For In2O3 (Pbcn), the question is which share of In replaced by Ga yields a band gap of 3.1 eV within 0.1 eV. Calculations with HSE06@PBE, carried out in GPAW 26.7.0, provide the answer. The crystal structures entering these calculations had been relaxed with PBE in a prior step. It should be kept in mind that the calculations were restricted to 0, 37.5, 50, 75 and 100 %.

The first run, at 37.5 %, gives 2.6 eV. This is too low, and a single run does not show which way to go, so a second run is made at 0 %. It gives 2.2 eV.

From a linear estimate based on the last two runs, the target should lie near 84 %. A run at the nearest available setting, 75 %, gives 3.1 eV. This result, 3.1 eV at 75 %, is within the tolerance, so 75 % is the answer.